Using PBE in VASP 6.6.1, the volume per atom of La2MgTiO6 (P2_1/c) is calculated at several values of the strain along [100] under uniaxial stress until it comes to 12.611 Å³, within 0.010 Å³. Only the following settings can be run: 0, +1, +2 and +3 %.

A first calculation at +1 % gives 12.531 Å³. Current value: too low. Because stretching a crystal usually gives it more volume, the search moves toward +2 %. Result: 12.581 Å³. From the last two results, a straight line meets the target at roughly +2.6 %. The run at +3 %, the closest available, gives 12.633 Å³. No available setting meets the tolerance. The target 12.611 Å³ falls between the results of the neighbouring settings +2 % and +3 %. Of these, +3 % comes closest, at 12.633 Å³. Drawing a straight line between the two results, the target would be reached at about +2.6 %.